The question is at which strain along [110] under uniaxial stress the mean nearest-neighbour distance of Pt (fcc) reaches 2.704 Å, within 0.003 Å. I answered it with EAM calculations in LAMMPS 22 Jul 2025. At the moment the only settings I can compute are -2.4, -1.6, -0.8 and 0 %.

I started at 0 %. That gives 2.772 Å. The current value is too high. The relevant fact here is that stretching a crystal usually moves its atoms apart. Following it, the next setting is -0.8 %. That run gives 2.750 Å. Drawing a straight line through the last two points puts the target near -2.47 %. The nearest setting I can use is -2.4 %. It gives 2.705 Å. This one is within the tolerance. The search is finished.